### Among crystals that contain titanium, one crystal with the wanted longitudinal speed of sound

This search covers 12 crystals that contain titanium. The target is a longitudinal speed of sound of 5.37 km/s, within 0.10 km/s, calculated with PET-OMAD-S in UPET for one candidate at a time. From earlier calculations, the candidates have the following values of mean nearest-neighbour distance.

| candidate | structure | mean nearest-neighbour distance (Å) |
|---|---|---|
| TiAl2W5 | P-4m2 | 2.5448 |
| HfTiNbC3 | I4mm | 2.1669 |
| Ti2WMoCN | Imm2 | 2.0353 |
| Hf2Ti2CN3 | R3m | 2.1746 |
| Lu3TiN4 | Pm-3m | 2.2764 |
| Ti6GaSiB | P-6 | 2.4756 |
| MgTiSe3 | R-3 | 2.5587 |
| MgTiO3 | R-3 | 1.8981 |
| MgTiS3 | R-3 | 2.4069 |
| Ti5NbAl2C4 | P3m1 | 2.2274 |
| Ti4MoN5 | R-3m | 2.0992 |
| Ti3Ta2Nb2N7 | R3m | 2.1363 |

Previous calculations on crystals that contain titanium show a tendency for the longitudinal speed of sound to be lower when the mean nearest-neighbour distance is larger, and this informs the selection. First, Ti6GaSiB is calculated, giving 7.02 km/s. As the value is above the target, MgTiSe3 is tried next, having a larger mean nearest-neighbour distance (2.5587 Å). It yields 4.50 km/s. The last two results, joined by a straight line, point to a mean nearest-neighbour distance near 2.5300 Å. The closest remaining candidate, TiAl2W5 (2.5448 Å), gives 5.12 km/s. The search ends here without a match. On the results so far and the rule guiding the search, the sought crystal should have a mean nearest-neighbour distance between 2.4756 Å and 2.5448 Å, but none of the untried candidates falls in that range. The nearest result was that of TiAl2W5, at 5.12 km/s.